Calculations with PET-MAD-S 1.6 in UPET, performed for one candidate at a time, were used to find which of 14 crystals of four elements has a transverse speed of sound of 1.69 km/s, within 0.09 km/s. The mean atomic mass of each candidate is already known and listed below.

\begin{tabular}{lr}
\hline
candidate & mean atomic mass (u) \\
\hline
Zr6AlSiC4 (P-6m2) & 54.20 \\
TiTa2NbN4 (R3m) & 69.84 \\
Cu2AgPSe4 (I-42m) & 72.73 \\
Zr2HfMoF12 (R-3m) & 42.80 \\
K2ZnSiSe4 (I-4) & 60.94 \\
Cd4TeSeS2 (Pm) & 90.04 \\
Zn2AlAgSe4 (I-42m) & 72.69 \\
Li2NbBiO6 (R3) & 41.18 \\
LaScAlN3 (P3m1) & 42.14 \\
Cu2HgSiSe4 (I-42m) & 83.96 \\
Zr2TaC2N (I4/mmm) & 66.90 \\
SrAgBiSe3 (P2\_1/m) & 106.90 \\
NaScAg2As2 (P-62m) & 72.26 \\
AlGa2Sb2P (P3m1) & 73.49 \\
\hline
\end{tabular}

Earlier results for crystals of four elements show that those with a higher mean atomic mass mostly have a lower transverse speed of sound, and this trend guided the choice of candidates. With Zr6AlSiC4 as the first candidate, the transverse speed of sound is 4.16 km/s. With the value above the target, we turned to SrAgBiSe3, whose mean atomic mass is higher at 106.90 u, giving 1.75 km/s. Since its value matches the target of 1.69 km/s within the tolerance, this crystal is the one that was looked for.